Calculations with PBE in VASP are carried out at several settings of biaxial strain in the (0001) plane in order to determine where the band gap of ZnS (P6_3mc) reaches 2.055 eV, within 0.002 eV. Runs can be carried out at -1.6, -0.8, 0, +0.8 and +1.6 % only.

The search begins at 0 %, where the result is 2.028 eV.

The result lies below the target. To establish which way the value moves, a further run is made at −1.6 %. It yields 2.062 eV.

As the values at −1.6 % and 0 % lie on either side of the target, −0.8 % is taken as the next setting, with the result 2.050 eV.

No available setting reproduces 2.055 eV within the tolerance. The neighbouring settings −1.6 % and −0.8 % bracket the target, and the better of them, −0.8 %, gives 2.050 eV. A straight line through both results reaches the target at approximately −1.13 %.